### Which pressure gives Cd5TeSeS3 (Imm2) the wanted volume per atom

The task was to set the pressure so that Cd5TeSeS3 (Imm2) had a volume per atom of 26.14 Å³, within 0.20 Å³. Calculations with PET-MAD-S 1.6 in UPET answered it. The available settings were 0, 2, 4, 6 and 8 GPa. No others could be used.

A first run at 0 GPa came out at 27.82 Å³. Pressure lowers the volume per atom. The value so far was too high, so this fixed the side to search. We ran 2 GPa and obtained 26.85 Å³. From the last two runs, a straight line gave about 3.5 GPa. We took 4 GPa, the closest available. It gave 26.04 Å³. The result was close enough to the target of 26.14 Å³. The search ended after three runs.